We have 15 crystals of space group R3m and want one with a minimum direct gap of 1.614 eV, allowing 0.080 eV. Calculations with LDA in GPAW 26.7.0 are made for one candidate at a time. The crystal structures used here had been relaxed beforehand with PBE+D3(BJ). We start from the mean atomic mass of the candidates, known in advance and given in the following table.

```
candidate  mean atomic mass (u)
BiSbTeSe2                123.26
LiYNCl                    36.33
As2Te2Se                  96.80
LiSbNF                    40.43
AlGaO3                    28.94
ZnSnTeSe                  97.67
Bi2Te2Se                 150.43
WTeSe                    130.14
GePbAsP                   96.43
LiGaNCl                   31.53
LiInNCl                   42.80
SnPbAsP                  107.95
Zn2PI                     72.16
MoSeS                     68.99
AlInO3                    37.96
```

A useful guide comes from earlier results for crystals of space group R3m. Those with a higher mean atomic mass mostly have a smaller minimum direct gap, so we pick candidates with this in mind.

We begin with GePbAsP, for which the calculation gives 0.257 eV. This is too low, so we turn to a crystal with a lower mean atomic mass: LiSbNF, whose mean atomic mass is 40.43 u. It gives 2.133 eV. A linear estimate from the last two results points to a mean atomic mass of about 55.92 u. Of those left, MoSeS is nearest at 68.99 u. It gives 1.653 eV. That is close enough to the target of 1.614 eV, so this crystal is our answer.